Sought: the pressure at which BaSrFeBiO6 (F-43m) has a volume per atom of 13.69 Å³, within 0.04 Å³. Calculated with SevenNet-0 in SevenNet. The settings open to calculation are 0, 2, 4, 6 and 8 GPa, and no others.

At 4 GPa the result is 13.91 Å³. So far the result is too high, and because pressure lowers the volume per atom, the search moves to 6 GPa: 13.71 Å³. This is within the tolerance. The search is complete after two runs.